**A search for density among crystals that contain silver**

The aim is to find, among 13 crystals that contain silver, one with a density of 5.831 g/cm³, give or take 0.300 g/cm³. Candidates are calculated one by one with MACE-MPA-0 in MACE.

Each candidate's mean atomic mass is already available. Here they are.

| candidate | mean atomic mass (u) |
|---|---|
| Al3Ag (R-3m) | 47.20 |
| Ga2Ag2SeS3 (Fmm2) | 66.29 |
| TiCuAgW (P4mm) | 100.78 |
| AgW (CsCl type) | 145.86 |
| CaAgAs (P6_3/mmc) | 74.29 |
| CdAgAsO4 (Cmcm) | 51.31 |
| Ag2ICl (R-3m) | 94.52 |
| FeCo2Ni4Ag (Pmm2) | 64.54 |
| ZnAg (CsCl type) | 86.62 |
| Ag6AuPd (P4/mmm) | 118.83 |
| Hf4Al6AgAu (C2/m) | 98.39 |
| AlAgS2 (I-42d) | 49.74 |
| ScAgSO (P3m1) | 50.22 |

In earlier results for crystals that contain silver, a higher density mostly came with a higher mean atomic mass, so the mean atomic mass serves as a guide.

We start with TiCuAgW. Its density comes out at 10.736 g/cm³. Too high, so the next pick has a lower mean atomic mass. That is ScAgSO, at 50.22 u, and it comes out at 4.516 g/cm³. By a straight line through the two latest points, the target corresponds to a mean atomic mass of about 60.91 u. We pick FeCo2Ni4Ag, at 64.54 u, and get 8.958 g/cm³. Joining the last two results with a straight line suggests a mean atomic mass near 54.46 u. Among those left, CdAgAsO4 is nearest with 51.31 u. It comes out at 5.987 g/cm³. That is a match, which ends the search after four runs.